Out of 11 crystals that contain aluminium, the search looks for one with a mean nearest-neighbour distance of 2.48 Å ± 0.02 Å. Each candidate is calculated in turn with PBE in GPAW. The following table gives the known mean atomic mass for all candidates.

| candidate | mean atomic mass (u) |
|---|---|
| Al3BiSbP (P3m1) | 73.78 |
| Al3AsP2 (Pmn2_1) | 36.30 |
| Li6AlPb5 (P3m1) | 92.05 |
| Al8CoCuPt2 (Cmmm) | 60.71 |
| Al5Sb2As2P (C2) | 55.92 |
| BaZrAl4Ge4 (P2/m) | 62.70 |
| Al2B3As5 (C2) | 46.10 |
| AlNiCuAu (F-43m) | 86.55 |
| Al3InB2N6 (P3m1) | 25.12 |
| Ta2Al9W (Fmmm) | 65.71 |
| AlFe2W (I4/mmm) | 80.63 |

In earlier results for crystals that contain aluminium, the mean nearest-neighbour distance was mostly larger when the mean atomic mass was higher. This tendency is used to select among the candidates.

Al3InB2N6 is taken first. Its mean nearest-neighbour distance comes out as 1.76 Å. Too low, so the search moves to a higher mean atomic mass. Al3BiSbP, with 73.78 u, gives 2.55 Å. The straight line through the two most recent results reaches the target at a mean atomic mass of about 69.47 u. Ta2Al9W, whose mean atomic mass of 65.71 u is nearest, yields 2.71 Å. Against the guiding tendency, the value for Ta2Al9W is further from the target. The search continues, taking this into account, since the mean atomic mass is not decisive on its own. As the result exceeds the target, the next candidate should have a lower mean atomic mass. Al2B3As5, with 46.10 u, yields 2.18 Å. A straight line through the last two results puts the target at a mean atomic mass of about 57.20 u. Of the remaining candidates, Al5Sb2As2P comes nearest (55.92 u) and gives 2.49 Å. The search therefore ends with this crystal, having required five runs in total.